I tried to determine the pressure at which GeO2 (rutile) reaches a basal-plane thermal expansion coefficient at 300 K of 5.87 ×10⁻⁶/K, allowing a deviation of 0.09 ×10⁻⁶/K. All runs were done with PET-OMAD-S in UPET. I could only run the calculations at 0, 4, 8 and 12 GPa.

I started at 0 GPa and got 6.98 ×10⁻⁶/K.

Since I had started at one end of the range and the result was too high, I could only move in one direction. I chose 8 GPa next, and it gave 5.59 ×10⁻⁶/K.

Between 0 GPa and 8 GPa the result passes the target, so I ran 4 GPa next. This gave 5.89 ×10⁻⁶/K.

Because this result is within the tolerance of the target, I did not need any further runs.